# Selecting among crystals that contain tin by their shear moduli

This search targets a shear modulus of 31 GPa (within 4 GPa) among 15 crystals that contain tin. I calculate candidates one by one with PBEsol in Quantum ESPRESSO 7.5. The mean nearest-neighbour distance of each candidate is known from earlier calculations and is listed in the table below.

| candidate | mean nearest-neighbour distance (Å) |
|---|---|
| AuSn (NiAs type) | 2.81 |
| Si4SnC5 (P3m1) | 1.90 |
| SiSn (wurtzite) | 2.59 |
| TaIrSn (half-Heusler) | 2.67 |
| Sc6InSnB2 (Fm-3m) | 2.50 |
| SiSn (P-6m2) | 2.48 |
| PbSnS2 (R-3m) | 2.89 |
| SnAs (rock salt) | 2.85 |
| SiSnC2 (P-4m2) | 1.98 |
| HfNi2Sn (Heusler) | 2.68 |
| TiSi2SnO8 (I-4m2) | 1.70 |
| Cs2SnBr4Cl2 (I4/mmm) | 2.82 |
| GeSnO4 (I4_1md) | 1.91 |
| ScNi2Sn (Heusler) | 2.67 |
| Cd3SnSe4 (P4/mmm) | 2.80 |

I guide the selection by a trend seen in earlier results for crystals that contain tin: a larger mean nearest-neighbour distance mostly comes with a lower shear modulus.

A first calculation for HfNi2Sn yields 55 GPa. The value lies above the target, so I select PbSnS2, with a larger mean nearest-neighbour distance of 2.89 Å. I find 34 GPa. This crystal is the one sought, as its value is close enough to 31 GPa to meet the tolerance.